Here we want to know what strain along [11-20] under uniaxial stress brings the volume per atom of ReMo3Se3S5 (P3m1) to 18.915 Å³, within a tolerance of 0.020 Å³. Each step is a calculation with r2SCAN+D3(BJ) using VASP. In this tutorial, the only settings we can run are -1.2, 0, +1.2 and +2.4 %.

As a first run, we take 0 %. This gives 18.675 Å³. So far the value is too low. Since stretching a crystal usually gives it more volume, the next setting should lie on the side this points to, so we try +1.2 %. It gives 18.795 Å³.

Next, we draw a straight line through the last two points. It meets the target near +2.4 %, so we run at +2.4 %, the closest setting, and get 18.921 Å³. Here the result matches the target of 18.915 Å³ within the tolerance, and the search ends.